Picking one of the crystals that contain iodine by its effective electron mass

The goal is an effective electron mass of 0.52 mₑ, within 0.01 mₑ. The candidates are 11 crystals that contain iodine. We calculate them one after the other with r2SCAN, using VASP.

The table below shows the band gap for each candidate. These values come from earlier calculations.

```
candidate    structure  band gap (eV)
Cs2AgBiI5Br       I4mm            1.2
SrI2          fluorite            3.6
Bi2Se2ICl       Pmn2_1            1.8
Ag5I4F          I4/mmm            0.7
TlPbI3            Pnma            2.7
Cu4ICl3          P-43m            1.0
NaGeI3             R3m            1.2
KTlPb2I6          C2/m            2.6
K4Na4I3ClO2       Amm2            1.9
Cs3SbAsI9         P3m1            1.6
K2Na2I2O        I4/mmm            2.0
```

For crystals that contain iodine, earlier results show that a larger band gap mostly goes with a larger effective electron mass. We use this to pick the next candidate.

The first candidate is KTlPb2I6. The calculation gives 0.42 mₑ. This is too low. So we pick a crystal with a larger band gap: SrI2, with 3.6 eV. It gives 0.52 mₑ. This matches the target of 0.52 mₑ. The search ends here.